At which biaxial strain in the (001) plane does the density of SnTe (rock salt) reach 6.419 g/cm³, within 0.040 g/cm³? Calculations with PBEsol in VASP answer this. Runs could be performed at -3, -1.5, 0, +1.5 and +3 % and at no other settings.

The first run, at 0 %, gives 6.586 g/cm³.
The value so far was too high. Since stretching a crystal usually lowers its density, the next run moved to +1.5 %, which gave 6.394 g/cm³.
That result is within the tolerance, and no further runs were needed.